For Ge3SnO8 (Cmmm), I want the strain along [010] under uniaxial stress that puts the transverse strain at 0.139 %, within 0.020 %. The runs use PBEsol in GPAW 26.7.0. I could only run the calculations at -2.4, -1.2, +1.2 and +2.4 %.

I start at −2.4 %, which gives 0.268 %.

Because a crystal that is stretched in one direction usually shrinks across it and the current value is too high, the next setting to try is −1.2 %. It gives 0.125 %. It meets the target of 0.139 % within the tolerance, so I made no further runs.